# Search among crystals of space group Cm for a given volume per atom

Which of 15 crystals of space group Cm has a volume per atom of 12.537 Å³, within 0.700 Å³? We calculate the volume per atom for one candidate at a time with PBEsol in the unnamed plane-wave code.

Each candidate's mean atomic mass is already known. It is listed below.

```
candidate       mean atomic mass (u)
ScAl2InO6                       31.0
AlGa2Cd3Sb3Te3                 104.3
TaNbGa2O8                       45.1
ZnCd2Hg3Te3S3                  114.2
BeCu2SiSeS3                     42.4
TiV2RuO8                        31.6
SrCa5Li3Pt3                     74.5
Mg2Cd2TeS3                      62.2
AlGa5P6                         46.8
Ge4Sn2Te3Se3                    95.6
Na2Ag2Sb4Se7S                   83.4
AlGa4SbAs2P2                    63.9
Ti3NbCN3                        36.3
GaIn3N4                         58.8
Ga3SbAsP                        72.8
```

In earlier results for crystals of space group Cm, the mean atomic mass and the volume per atom mostly rise together. A higher mean atomic mass points to a larger volume per atom. This guides the search.

First candidate: AlGa2Cd3Sb3Te3. Result: 31.244 Å³.

This is too high. So a crystal with a lower mean atomic mass is next: Ti3NbCN3, with 36.3 u. It gives 9.761 Å³.

Linear estimate: a mean atomic mass of about 45.1 u. Nearest remaining candidate: TaNbGa2O8 (45.1 u). Result: 12.451 Å³.

The search is complete. This is the crystal it was looking for.